Finding a crystal with a chosen elastic constant C44 among crystals of three elements

Which of these 10 crystals of three elements has an elastic constant C44 of 76 GPa, within 5 GPa? We find out by running PET-OMat-S in UPET on one candidate at a time. Earlier calculations already give the volume per atom of each candidate, so we list them here.

```
candidate,structure,volume per atom (Å³)
KTlO2,Fd-3m,28.88
Fe2PdPt5,I4/mmm,14.85
NbVO4,P-42_1m,11.63
NiAuS2,R-3m,17.75
GdV2Ge2,I4/mmm,17.70
Ta4CN2,I-4m2,12.13
Al6CoRh,P-6m2,14.91
Al4As3P,R3m,22.85
MnCo2Si,Heusler,11.16
SrLi2Ga,R-3m,24.64
```

We lean on a trend from earlier results. In crystals of three elements, the ones with a larger volume per atom mostly show a lower elastic constant C44, and that tells us where to look.

We begin with MnCo2Si and get 143 GPa. That is too high, so we pick a crystal with a larger volume per atom: NiAuS2, at 17.75 Å³, which gives 15 GPa. Fitting a straight line to the last two results, we land at a volume per atom of roughly 14.61 Å³. Among those left, Fe2PdPt5 is closest with 14.85 Å³, and it gives 103 GPa. A straight line through the last two results puts the target at a volume per atom of about 15.74 Å³. Of the crystals left, Al6CoRh comes nearest, at 14.91 Å³, and gives 47 GPa. We stop the search at this point. Every result so far, read together with the search rule, points to a volume per atom from 14.85 Å³ to 14.91 Å³. None of the remaining candidates sits in that interval. Of everything we computed, Fe2PdPt5 comes closest with 103 GPa.